Using PBEsol in SIESTA 5.4.2, we look for the biaxial strain in the (001) plane that brings the in-plane stress of Ta2SbAsO8 (P1) to 2.568 GPa, within 0.300 GPa. The set of possible runs is fixed: -1.5, -0.75, +0.75 and +1.5 %.

At -1.5 %, the first value obtained is -2.896 GPa. So far the result is too low, and we know that more stretching needs more tensile stress. That points to -0.75 % as the next setting. It gives -1.375 GPa. The linear estimate based on the last two results is about +1.19 %, so the next run is at +1.5 %, the nearest available setting. It gives 2.540 GPa. That is close enough to the target of 2.568 GPa, and the search stops after three runs.